# Finding the pressure that gives GaB7N8 (Imm2) a chosen lattice parameter b

In this part I wanted to find out at which pressure the lattice parameter b of GaB7N8 (Imm2) reaches 26.4183 Å, within 0.0500 Å. To answer this I ran calculations with rev-vdW-DF2 in VASP 6.6.1. Runs were possible only at 0, 0.5, 1 and 1.5 GPa, so I had to choose from these values.

For a starting point I chose 0.5 GPa. This gave 26.0683 Å. Because pressure usually shortens the lattice parameters, and my value was too low, I tried 0 GPa next and obtained 26.4404 Å. Because this result is within the tolerance of the target, I did not need any further runs.